Finding the biaxial strain in the (001) plane that gives WO3 (ReO3 type) a set band gap

For WO3 (ReO3 type), we search for the biaxial strain in the (001) plane that brings the band gap to 0.372 eV. A result within 0.004 eV counts as a match. The method is BLYP, and the program is SIESTA. Only the following settings are possible for the runs: -1.5, -0.75, 0, +0.75 and +1.5 %.

We start at 0 %. The result is 0.455 eV. That is too high. To find out which way to go, we make a second run at -1.5 %. The result is 0.458 eV. The result moved away from the target. We turn around and run at +0.75 %. It gives 0.415 eV. The result moved toward the target but fell short. We take a further step, to +1.5 %, and get 0.374 eV. This result is within the tolerance. The search took four runs in total.